## Target mean nearest-neighbour distance in crystals that contain copper

The task is to identify which of 11 crystals that contain copper has a mean nearest-neighbour distance within 0.070 Å of 1.387 Å, calculating the mean nearest-neighbour distance with r2SCAN+D3(BJ) in VASP for one candidate at a time. Already available is the mean atomic mass of every candidate, as shown below.

| candidate | mean atomic mass (u) |
|---|---|
| InCuI4 (C2/m) | 114.3 |
| CuSiH12N2O6 (P-1) | 10.4 |
| CuH4Cl2O2 (Pmna) | 18.9 |
| BaCuSeF (P4/nmm) | 74.7 |
| Cu3N (ReO3 type) | 51.2 |
| Cu2SeCl2 (Pmmm) | 55.4 |
| GaCuI4 (P2/m) | 106.8 |
| CuCl2 (C2/m) | 44.8 |
| Cu3Ag3Sn2 (Pm) | 94.0 |
| CuS (wurtzite) | 47.8 |
| CuGeH12N2O6 (P-1) | 12.4 |

Earlier results for crystals that contain copper show that those with a higher mean atomic mass mostly have a larger mean nearest-neighbour distance. This guides the choice of candidates.

For CuGeH12N2O6, the first candidate, the mean nearest-neighbour distance comes out at 1.083 Å.

The result falls short of the target. Moving to a higher mean atomic mass, we take CuH4Cl2O2 (18.9 u), which gives 1.339 Å.

This is the crystal the search was looking for.